Using the unnamed code with PBEsol, we searched for the share of Ge replaced by Si that brought the volume per atom of PdPtGe (Pm) to 15.00 Å³, within a tolerance of 0.04 Å³. Only the settings 0, 33.3, 66.7 and 100 % were available for the calculations.

At 33.3 %, the initial run resulted in 14.77 Å³. The value so far was too low, so a second calculation was performed at 100 % to determine the direction. This gave 14.15 Å³.

A linear estimate from the last two runs placed the target near 9 %. The run at 0 %, the closest available setting, yielded 15.00 Å³. This met the target of 15.00 Å³ within the tolerance, completing the search after three runs.